### Which of the crystals that contain gallium has the desired formation energy?

Which of 9 crystals that contain gallium has a formation energy of -3.18 eV/atom, within 0.10 eV/atom? To find out, the formation energy is calculated for one candidate at a time with MACE-MPA-0 in MACE. From earlier calculations, we know the volume per atom of each candidate. The values are collected in the table below.

| candidate | structure | volume per atom (Å³) |
|---|---|---|
| YGaO3 | P6_3/mmc | 12.78 |
| AlGaIn2P4 | Cm | 23.72 |
| GaCu3 | Pmmm | 12.75 |
| LaGa2BiO6 | R32 | 12.17 |
| ScZr3GaIn | P3m1 | 21.37 |
| Al3GaIn3P7 | R3m | 23.18 |
| AlGa3Sb3As | P3m1 | 28.37 |
| Sc3GaO6 | R32 | 11.48 |
| GaAuGeTe3Se | P1 | 30.55 |

Since earlier results for crystals that contain gallium show that a larger volume per atom mostly goes with a higher formation energy, the volume per atom of each candidate serves as a guide in choosing which one to try.

1. The first candidate is GaCu3, and its formation energy comes out as -0.07 eV/atom.
2. That result is too high, so a crystal with a smaller volume per atom comes next: Sc3GaO6, whose volume per atom is 11.48 Å³. It gives -3.22 eV/atom.

This is within the tolerance around the target of -3.18 eV/atom, so the crystal sought has been found.